### Searching crystals that contain tellurium for a given minimum direct gap

Exercise: which of 13 crystals that contain tellurium has a minimum direct gap of 1.62 eV, within 0.06 eV? The minimum direct gap is calculated with HSE03 in VASP 6.6.1, one candidate at a time. Before these calculations, the crystal structures were relaxed with PBE.

The candidates, with their known mean atomic mass:

| candidate | mean atomic mass (u) |
|---|---|
| Cd2HgTe2Se (I-4m2) | 127 |
| Ge2TeS (Cm) | 76 |
| Sc2GeTe4 (I-4m2) | 96 |
| ZnCdTe2 (R3m) | 108 |
| BeTe (zinc blende) | 68 |
| Mg3TeSeS (P3m1) | 52 |
| Mg2HgTe2Se (I-4m2) | 97 |
| Pb4Te2SeS (P2/m) | 149 |
| Na2ScTe2F (Cmmm) | 61 |
| Zn2TeSe (P-4m2) | 84 |
| CdPb3Te3S (Pmm2) | 144 |
| ReTeS (F-43m) | 115 |
| MgHgTeSe (R3m) | 108 |

Guide: in earlier results for crystals that contain tellurium, the minimum direct gap is mostly smaller where the mean atomic mass is higher.

Calculating Pb4Te2SeS first yields a minimum direct gap of 0.92 eV. The result is below the target, so we move to a lower mean atomic mass and take Cd2HgTe2Se, at 127 u. Result: 0.49 eV. With Cd2HgTe2Se, the result departs from the target despite the rule of thumb. Mean atomic mass is therefore not everything, and we proceed. To bring the value up, we choose a lower mean atomic mass. Mg2HgTe2Se has 97 u and gives 1.29 eV. A straight line through the last two results puts the target at a mean atomic mass of about 85 u. Of the crystals left, Zn2TeSe comes nearest (84 u), and it gives 1.62 eV. Its value matches 1.62 eV within the tolerance, so this is the crystal looked for.